At which strain along [11-20] under uniaxial stress does the transverse strain of ScAlO3 (R3m) reach 0.6 %, within 0.1 %? We answer this with rev-vdW-DF2 calculations in CP2K 2026.2. Only a fixed set of settings can be used. These are -2, -1, +1 and +2 %.

The first setting is -1 %. It gives 0.3 %. The last run gives a value that is too low. The next setting follows from the fact that a crystal that is stretched in one direction usually shrinks across it. It is -2 %, and it gives 0.6 %. That is within the tolerance, so the search stops here.